The question addressed here is which strain along [11-20] under uniaxial stress gives AlGaInN3 (P3m1) a volume per atom of 12.807 Å³, with a tolerance of 0.010 Å³. The answer is obtained from SevenNet-l3i5 calculations in SevenNet 0.13.0. Runs can be carried out at 0, +1.2, +2.4 and +3.6 % only.

At +3.6 %, the starting point, the calculation returns 12.937 Å³.
The present value is too high. As stretching a crystal usually gives it more volume, the appropriate next setting is +1.2 %. The calculation at this setting gives 12.813 Å³.
This result is within the tolerance, and the search ends after two runs.